Adjustment of pressure to a target band gap in Y2CdSe4 (P3m1)

We determine the pressure for which the band gap of Y2CdSe4 (P3m1) comes to 0.511 eV, within 0.005 eV, by a sequence of calculations with PBE in GPAW. At settings other than 0, 0.5, 1 and 1.5 GPa, no runs could be done.

Starting at 0 GPa, one obtains 0.540 eV. At the outermost setting the first result exceeds the target. The remaining candidates all lie on one side of it, so 0.5 GPa follows, with the result 0.509 eV. This lies within the tolerance, and the search ends after two runs. The interpolated setting for exactly 0.511 eV is about 0.468 GPa.